Using MACE 0.3.16 with MACE-MPA-0, we search for the biaxial strain in the (11-20) plane at which Cd5HgTe3S3 (P3m1) has a mean nearest-neighbour distance of 2.6815 Å, to within 0.0010 Å. Runs can be done at -1, 0, +1 and +2 %, but not at any setting in between or beyond.

We start at 0 % and get 2.6652 Å.

The value we have is too low, and we know that stretching a crystal usually moves its atoms apart. That points us to +2 %. This run gives 2.6808 Å. This result is close enough, so no further runs are needed.